Among 8 crystals that contain lithium, one with a longitudinal speed of sound of 5.5 km/s, within 0.1 km/s, is sought. Each candidate gets a separate PET-OMAD-S calculation in UPET 0.3.1.

The candidates and their known mean atomic masses:

| candidate | structure | mean atomic mass (u) |
|---|---|---|
| LiBe2Ge2 | P4/nmm | 34.0 |
| LiCoO2 | R-3m | 24.5 |
| CsLi3S2 | P-3m1 | 36.3 |
| LiNbO3 | Cmcm | 29.6 |
| LiBS2 | I-42d | 20.5 |
| Li9BiSb2 | Immm | 42.9 |
| LiAg7 | Fm-3m | 95.3 |
| LiPt3 | Cu3Au type | 148.0 |

Among crystals that contain lithium, earlier results link a higher mean atomic mass to a lower longitudinal speed of sound in most cases. The search uses this.

First calculated is LiCoO2: 7.3 km/s. Since the result lies above the target, LiAg7 comes next, with a higher mean atomic mass of 95.3 u. Its value is 3.9 km/s. Too low, so the search moves to a lower mean atomic mass and takes Li9BiSb2 (42.9 u), which yields 3.8 km/s. Contrary to the rule, the result for Li9BiSb2 is further from the target. Other factors besides the mean atomic mass play a part, and the search proceeds. A lower mean atomic mass should raise the result, so LiNbO3 (29.6 u) follows and gives 5.5 km/s. With this result, the crystal sought is found after four runs.